For ZnSe (zinc blende), the strain along [110] under uniaxial stress is sought at which the band gap equals 2.647 eV to within 0.010 eV. The calculations use TASK in GPAW 26.7.0. The crystal structures had been relaxed beforehand with a different method, r2SCAN. Runs can be carried out at the following settings only: 0, +1.5, +3 and +4.5 %.

At 0 %, the first calculation yields 2.856 eV. Since the first run was made at an extreme setting and returned a value that was too high, the search can continue in one direction only. The next run used +3 % and gave 2.720 eV. Drawing a straight line through the last two results places the target at about +4.6 %. The run is made at +4.5 %, the nearest setting, and gives 2.652 eV. The target is 2.647 eV, and this result falls within the tolerance. The search ends after three runs.